# Finding the biaxial strain in the (0001) plane that gives B6PN5 (R3) the wanted volume per atom

The target is a volume per atom of 6.456 Å³ for B6PN5 (R3), within 0.020 Å³, and the setting to be found is the biaxial strain in the (0001) plane. All runs use GFN1-xTB in tblite. The available settings are limited to -3.6, -2.4, -1.2 and 0 %, and no runs are possible between or beyond them.

A first run at 0 % gives 6.879 Å³. With the result too high, the choice of the next setting follows from the fact that stretching a crystal usually gives it more volume. Running −2.4 % gives 6.588 Å³. Drawing a straight line through the last two results gives about −3.5 % for the target. The closest setting that can be run is −3.6 %. It gives 6.445 Å³. The value falls within the tolerance of the target, which completes the search in three runs.